# Looking through crystals that contain vanadium for a set transverse speed of sound

Which of 14 crystals that contain vanadium has a transverse speed of sound of 4.8 km/s, within 0.1 km/s? The transverse speed of sound is calculated with PET-OMat-S in UPET, one candidate at a time.

We already know the mean atomic mass of all candidates. Here it is:

\begin{tabular}{lr}
\hline
candidate & mean atomic mass (u) \\
\hline
V3Co3Si2GeSn (Pm) & 57.7 \\
VMnSbAs (P3m1) & 75.6 \\
VCr (CsCl type) & 51.5 \\
Ti2VCN2 (P-3m1) & 31.1 \\
V4Pd5Pt3 (C2) & 110.1 \\
TaVAsP (Imm2) & 84.4 \\
V2AlC (R3m) & 35.2 \\
VIrSi (P-62m) & 90.4 \\
V4MoAs4C (P3m1) & 61.1 \\
VWC (Pna2\_1) & 82.3 \\
ZrVN2 (Imm2) & 42.5 \\
ZrTaV2Si8 (C222) & 49.9 \\
Ti2VSiC4 (P3m1) & 27.9 \\
Ta2V2Si4As3P (I4mm) & 69.3 \\
\hline
\end{tabular}

Earlier results for crystals that contain vanadium show a pattern. Those with a higher mean atomic mass mostly have a lower transverse speed of sound. That helps steer the search.

The first candidate is VCr. Its transverse speed of sound comes out at 2.4 km/s. This is below the target. A candidate with a lower mean atomic mass should help, and Ti2VCN2 has one, at 31.1 u. Its result is 5.7 km/s. Following a straight line through the last two points leads to a mean atomic mass of about 36.7 u. Among the remaining crystals, V2AlC is closest, at 35.2 u. It yields 5.1 km/s. This is above the target. A candidate with a higher mean atomic mass should help, and ZrVN2 has one, at 42.5 u. Its result is 4.8 km/s. This crystal matches 4.8 km/s closely enough. The search is over.